### Matching a required volume per atom among crystals that contain nickel

Among 12 crystals that contain nickel, one with a volume per atom of 11.957 Å³, within 0.200 Å³, is sought. Calculations use PET-OMat-S in UPET 0.3.1, one candidate per run. Each candidate's mean atomic mass is known in advance:

| candidate | structure | mean atomic mass (u) |
|---|---|---|
| MnAlNi2 | Heusler | 49.8 |
| Co3Ni3Sn4S4 | Cm | 68.3 |
| Ti2Ni2SiGe | Pmn2_1 | 52.3 |
| Al3NiPtRh | P4mm | 72.9 |
| Al4CoNi3 | P4/mmm | 42.9 |
| AlCoNi2 | R3m | 50.8 |
| La2Ni4SiGe3 | Amm2 | 75.9 |
| NiCu2SnSe4 | I-4 | 77.5 |
| FeNi2Ir | P-3m1 | 91.4 |
| Co3NiPd2O6 | C2/m | 45.4 |
| TaNiSi2 | Pmm2 | 74.0 |
| Mn2Fe2Co10NiPd | I4/mmm | 61.0 |

For crystals that contain nickel, earlier results link a higher mean atomic mass to a larger volume per atom in most cases. This trend guides which candidate comes next.

NiCu2SnSe4 is calculated first and gives 22.636 Å³.

The value is too high. Co3NiPd2O6, whose mean atomic mass is lower at 45.4 u, gives 10.401 Å³.

A straight line through the last two results puts the target at a mean atomic mass of about 49.5 u. Closest among those left is MnAlNi2 (49.8 u), which gives 12.041 Å³.

The target is met within the tolerance, and this crystal ends the search.